## Setting the volume per atom of La3Al2FeO9 (Cmmm) by adjusting the strain along [010] under uniaxial stress

The aim is to find the strain along [010] under uniaxial stress giving La3Al2FeO9 (Cmmm) a volume per atom of 11.140 Å³, accurate to 0.010 Å³. Each run is an r2SCAN calculation in VASP. Only the settings -1.6, -0.8, 0, +0.8 and +1.6 % are available for runs.

The first run, at 0 %, gives 11.237 Å³. As stretching a crystal usually gives it more volume, and the result so far is too high, -0.8 % is tried next. It yields 11.190 Å³. Drawing a straight line through the last two results puts the target at roughly -1.65 %. We therefore run at -1.6 %, the closest setting available, and get 11.143 Å³. This meets the target of 11.140 Å³ within the tolerance, so no further runs are needed.